This section determines the biaxial strain in the (0001) plane for which TaW2MoN4 (P-3m1) has a density of 14.57 g/cm³, with a tolerance of 0.03 g/cm³. The calculations were done with VASP at the PBEsol level. Settings other than -2.4, -1.6, -0.8 and 0 % cannot be run.

At 0 %, the calculated value is 14.42 g/cm³. So far the value is too low. It is known that stretching a crystal usually lowers its density. The next setting is therefore -0.8 %, which gives 14.59 g/cm³. This meets the target of 14.57 g/cm³ within the tolerance, and the search stops here.